This entry records a search over pressure for Mg2Zn3O5 (R3m). The target is a mean nearest-neighbour distance of 1.9813 Å, within 0.0010 Å, and each run is a MACE-MPA-0 calculation in MACE 0.3.16. The available runs cover 0, 1.5, 3 and 4.5 GPa and nothing in between.

The run at 0 GPa comes out at 1.9961 Å. At this point the value was too high, and it is known that pressure usually brings the atoms closer together. Following that, I tried 1.5 GPa, which gave 1.9883 Å. From a straight line through the last two runs I expect the target near 2.8 GPa, so I go to 3 GPa, the closest available. The result is 1.9810 Å. This result meets the target within the tolerance, and three runs were enough.

I list the runs below in the same order as I carried them out.

```
pressure (GPa)  mean nearest-neighbour distance (Å)
0                                            1.9961
1.5                                          1.9883
3                                            1.9810
```